I searched 11 crystals that contain zinc for one with a band gap of 0.66 eV, allowing 0.10 eV either way. The band gap of each candidate came from a separate evGW@r2SCAN calculation in VASP. The structures were not relaxed with the same method. That step had been done with HSE06 beforehand.

Before starting, we already had the mean atomic mass for all candidates, given in the following table.

```
candidate     structure  mean atomic mass (u)
Mg3ZnSe2S2           Pm                  45.0
ZnSnAsP      I2_12_12_1                  72.5
ZnS            wurtzite                  48.7
ZnSnAs2           I-42d                  83.5
Mg3ZnSe4          P-43m                  56.8
Ba3ZnP2O         P4/mmm                  79.3
Mg3ZnS4           P-43m                  33.3
Mg3ZnSe2S2         Cmm2                  45.0
ZnS              P6_3mc                  48.7
ZnS         zinc blende                  48.7
ZnGeAs2           I-42d                  72.0
```

For crystals that contain zinc, earlier results suggest a trend: the mean atomic mass and the band gap tend to move in opposite directions, so those with a higher mean atomic mass mostly have a smaller band gap. This guides which one to pick.

The first candidate is Mg3ZnS4, and its band gap comes out at 5.25 eV. That is too high, so the next candidate should have a higher mean atomic mass: ZnSnAs2, with a mean atomic mass of 83.5 u. It gives 0.67 eV. That is close enough to 0.66 eV, so the search stops with this crystal.